At which biaxial strain in the (0001) plane does the mean nearest-neighbour distance of BeCdSeS (P3m1) come to 2.279 Å, within 0.001 Å? I tried to answer this with PBEsol calculations in Quantum ESPRESSO. Only the following settings could be computed: -2.25, -1.5, -0.75 and 0 %.

At −1.5 %, the result is 2.275 Å.

So far the value was too low. It is well established that stretching a crystal usually moves its atoms apart, so the next setting to try was −0.75 %, and it gave 2.279 Å. That is close enough to the target of 2.279 Å, so the search ends after two runs.